Finding the pressure that gives ZrHf3O8 (Cmmm) the wanted lattice parameter a

At what pressure does the lattice parameter a of ZrHf3O8 (Cmmm) come to 7.137 Å (within 0.003 Å)? To find out, we ran r2SCAN calculations in VASP. The available settings are 0, 2.5, 5 and 7.5 GPa, and no others can be run.

At 5 GPa, the first calculation gives 7.097 Å. The value so far is too low. Since pressure usually shortens the lattice parameters, the next setting to try is 0 GPa, and it gives 7.139 Å. The target of 7.137 Å is met within the tolerance, and the search ends here.